# Screening crystals of space group I4/mmm for a target mean nearest-neighbour distance

Using rigid-ion Morse in LAMMPS, I calculate the mean nearest-neighbour distance of 10 crystals of space group I4/mmm one at a time until one reaches 1.9979 Å within 0.0090 Å. The candidates and their known mean atomic mass are as follows.

```
candidate,mean atomic mass (u)
Sr3Ti2O7,39
BaSrZrSnO6,53
Mg2SiO4,20
Ba2SiO4,52
Zr4GeO10,40
Ba3Sn2O7,63
Ba2TiO4,55
MgZn4O5,37
Sr3Zr2O7,46
Ca2GeO4,31
```

Earlier results for crystals of space group I4/mmm show that those with a higher mean atomic mass mostly have a larger mean nearest-neighbour distance. I use this to choose the next candidate.

1. My first run is for BaSrZrSnO6, and the result is 2.2287 Å.
2. Too high, so I move to a lower mean atomic mass and pick Ca2GeO4 (31 u). The result is 2.0029 Å.

That matches the target of 1.9979 Å within the tolerance, and I stop after two runs.